## Search over share of Se replaced by S for a target mean nearest-neighbour distance of HfTeSe (single layer)

This search looks for the share of Se replaced by S at which HfTeSe (single layer) reaches a mean nearest-neighbour distance of 2.673 Å, within 0.004 Å. I ran the calculations with PBE in VASP 6.6.1. I can only run calculations at the following settings: 0, 25, 50, 75 and 100 %.

I started at 0 % and obtained 2.752 Å. Because the first result was too high at the extreme setting, only one side of the range is left to search. I took 50 % next and obtained 2.684 Å. The value moved the right way, but not enough. The next run, at 75 %, gave 2.674 Å. The result lies within the tolerance of the target, so no further runs are needed.